Here the goal is a density of 5.269 g/cm³ for Cr2O3 (R-3c), to within 0.010 g/cm³, by adjusting the pressure. I did the calculations with rigid-ion Morse in LAMMPS. I can only run the calculations at 0, 2.5, 5, 7.5 and 10 GPa, so the answer has to come from one of those settings.

I started at 2.5 GPa and got 5.194 g/cm³.

The result so far is too low, and pressure raises the density. That points to 7.5 GPa, and the run there gave 5.296 g/cm³.

Since 2.5 GPa and 7.5 GPa bracket the target, the next run was at 5 GPa, between the two. That gives 5.246 g/cm³.

So the search ends without a match. The neighbours 5 GPa and 7.5 GPa straddle 5.269 g/cm³, and neither is close enough. I would report 5 GPa, which gave 5.246 g/cm³, and note that a linear estimate places the target near 6.1 GPa.